Which share of P replaced by As gives InP (zinc blende) a density of 5.17 g/cm³, within 0.04 g/cm³? Runs with MACE-MPA-0 in MACE are carried out until this is settled. Only the settings 0, 25, 50, 75 and 100 % can be used in the calculations.

The first run, at 0 %, gives 4.53 g/cm³.

An extreme setting was tried first. Its result falls short of the target, which leaves settings on one side only. Next: 50 %, with 4.96 g/cm³.

From the last two runs, a linear estimate gives about 74 %. The next run is made at 75 %, the setting closest to it, with the result 5.14 g/cm³.

This result lies within the tolerance of the target, and the search ends here.